This search covers 12 crystals of space group Pmmm that contain silicon. The target is a density of states near the Fermi level of 0.65 states/eV per atom, with a tolerance of 0.01 states/eV per atom, and I calculate the candidates singly with PBE in SIESTA. Before choosing, I collected the volume per atom of each candidate from earlier calculations, as shown in the following table.

| candidate | volume per atom (Å³) |
|---|---|
| Hf2NbVSi4 | 16.114 |
| Hf2TiTaSi4 | 16.544 |
| Ti2TaNbSi4 | 15.427 |
| ZrTi2VSi4 | 15.227 |
| HfNb3Si4 | 16.401 |
| TiVSi2 | 13.867 |
| Ti2TaPtSi4 | 15.081 |
| Ti2TaPdSi4 | 15.016 |
| NbPtSi2 | 14.877 |
| Ti2TaRuSi4 | 14.752 |
| ZrTi2MoSi4 | 15.597 |
| ZrTiSi2 | 16.514 |

Among crystals of space group Pmmm that contain silicon, earlier results show that a larger volume per atom mostly goes with a lower density of states near the Fermi level. I let this guide which candidate to try. Starting with Hf2TiTaSi4, I get 0.55 states/eV per atom for the density of states near the Fermi level. Since the result is too low, I moved to ZrTi2MoSi4, whose volume per atom is smaller at 15.597 Å³. The result is 0.55 states/eV per atom. The value is too low. So the next pick is NbPtSi2, whose volume per atom is smaller, at 14.877 Å³. It gives 0.58 states/eV per atom. The value is below the target. I therefore chose TiVSi2, with its smaller volume per atom of 13.867 Å³, and got 0.70 states/eV per atom. Above target, so the next candidate is Ti2TaRuSi4, with a larger volume per atom of 14.752 Å³. It gives 0.65 states/eV per atom. This crystal meets the target of 0.65 states/eV per atom, and I stopped the search here.